# A wanted maximum zone-centre phonon frequency without LO shift among crystals of space group C2/c

We look for a maximum zone-centre phonon frequency without LO shift of 676.17 cm⁻¹, within 30.00 cm⁻¹, among 12 crystals of space group C2/c. Each candidate is calculated in turn with PET-MAD-S 1.6 in UPET 0.3.1.

For each candidate, the mean nearest-neighbour distance is already available from earlier work. The table lists them.

\begin{tabular}{lr}
\hline
candidate & mean nearest-neighbour distance (Å) \\
\hline
BaTiS4 & 2.3312 \\
YScGaN3 & 2.1724 \\
CsReN2F2 & 1.9981 \\
AlAgW2O8 & 1.8720 \\
Zn2As3I & 2.5043 \\
Ge2SnO6 & 1.7714 \\
HfTaVC3 & 2.1536 \\
ScAlGaN3 & 2.0652 \\
Sn3TeSe2 & 2.9949 \\
AlHgW2O8 & 1.8848 \\
InAuS3 & 2.4145 \\
HfTaWC3 & 2.2144 \\
\hline
\end{tabular}

To choose among the candidates, we use what earlier results show for crystals of space group C2/c: a larger mean nearest-neighbour distance mostly comes with a lower maximum zone-centre phonon frequency without LO shift.

First calculated: HfTaVC3, giving 716.54 cm⁻¹. Since the value lies above the target, we take HfTaWC3, whose mean nearest-neighbour distance is larger at 2.2144 Å. Its result is 677.61 cm⁻¹. Since this lies within the tolerance, the search ends with this crystal.